## A search over crystals that contain caesium for a given formation energy

The question here is which of 12 crystals that contain caesium has a formation energy of -3.5538 eV/atom, within 0.0900 eV/atom. The formation energy is calculated with PET-MAD-S 1.6+D3(BJ) in UPET 0.3.1, one candidate at a time. We already have the volume per atom of each candidate from earlier calculations. I have listed them here:

| candidate | volume per atom (Å³) |
|---|---|
| Cs2AgSbI6 (Fm-3m) | 42.1 |
| Cs2Cd2Br3Cl3 (Pmm2) | 30.9 |
| Cs2SnBr6 (Fm-3m) | 35.0 |
| CsMgF3 (cubic perovskite) | 14.6 |
| CsNa2CuTe2 (P4mm) | 35.5 |
| Cs2MgCdBr6 (P-6m2) | 32.9 |
| CsKF2 (P4/mmm) | 23.2 |
| CsKAgSbCl6 (F-43m) | 29.6 |
| CsMgBr3 (P6_3/mmc) | 31.9 |
| CsScTl2F6 (I4/m) | 19.8 |
| Cs2Ca2BrCl5 (Cmmm) | 31.9 |
| CsRb2ScF6 (I4/m) | 20.0 |

What helps here is that, for crystals that contain caesium, earlier results show a larger volume per atom mostly going with a higher formation energy. I picked candidates on that basis. The first calculation, for CsMgBr3, gave -2.0951 eV/atom. The value is too high, so the next choice was CsScTl2F6, whose volume per atom is smaller at 19.8 Å³. It came out at -3.1093 eV/atom. Too high, so the search moved to a smaller volume per atom. The next candidate, CsMgF3 with 14.6 Å³, gave -3.5184 eV/atom. That matches the target of -3.5538 eV/atom within the tolerance, so this is the crystal I was looking for. It took three runs to find it.